Here the candidates are 12 crystals of space group C2 that contain oxygen, and the target is a band gap of 7.2 eV within 0.2 eV. We compute it with r2SCAN in the unnamed plane-wave code for one crystal at a time.

Earlier calculations give the mean nearest-neighbour distance of each candidate, as listed in the table below.

| candidate | mean nearest-neighbour distance (Å) |
|---|---|
| MgSi2SnO7 | 1.6992 |
| B3BiO6 | 1.4455 |
| Ge2SnO6 | 1.7648 |
| Zn2Cd3Sn3O8 | 2.0463 |
| CaFe2Si4O12 | 1.6913 |
| CaCo2Si4O12 | 1.6897 |
| YAlSi2O7 | 1.6969 |
| Si2GeO6 | 1.6298 |
| Ge3SnO8 | 1.7634 |
| Sn3CO8 | 1.7609 |
| Si2CO6 | 1.4808 |
| ScAlSi2O7 | 1.6885 |

For crystals of space group C2 that contain oxygen, earlier results suggest a simple rule: a larger mean nearest-neighbour distance usually means a smaller band gap. We let this rule steer the search. The first calculation, for ScAlSi2O7, gives 5.2 eV. The result is below target, so Si2CO6, with a smaller mean nearest-neighbour distance of 1.4808 Å, is next. It gives 7.1 eV. This crystal matches the target of 7.2 eV, and the search ends after two runs.